Selecting a crystal by its minimum direct gap from among crystals that contain lithium

Among 10 crystals that contain lithium, one is sought with a minimum direct gap of 1.74 eV, within 0.10 eV. Since each minimum direct gap must be calculated with HSE06@PBE in GPAW 26.7.0, the candidates are taken one by one. Before the present calculations, all structures were relaxed with PBEsol.

Each candidate's mean atomic mass is available beforehand and is shown in the table.

\begin{tabular}{lrr}
\hline
candidate & structure & mean atomic mass (u) \\
\hline
LiGePO4 & I-4 & 24.9 \\
Li2HCl & R-3m & 12.6 \\
LiNbS3 & R-3 & 39.2 \\
Na2Li2TeO & R3m & 33.9 \\
LiNbBi2O6 & Pm & 61.4 \\
LiSbF6 & R-3 & 30.3 \\
LiSbTe2 & P-3m1 & 96.0 \\
BaLiP & P-6m2 & 58.4 \\
KLiSe2 & P6\_3/mmc & 51.0 \\
LiC & I4\_1/acd & 9.5 \\
\hline
\end{tabular}

In earlier results for crystals that contain lithium, the mean atomic mass and the minimum direct gap mostly move in opposite directions: a higher mean atomic mass goes with a smaller minimum direct gap. This is used to select the next candidate. The calculation for LiC, the first candidate, yields 4.54 eV. Too high. We move to a higher mean atomic mass and take LiNbS3, whose mean atomic mass is 39.2 u. The result is 2.15 eV. A straight line through the last two results puts the target at a mean atomic mass of about 44.3 u. Of the remaining candidates, KLiSe2 comes nearest (51.0 u), and it gives 1.81 eV. Since this is within the tolerance, this crystal is the one that was looked for.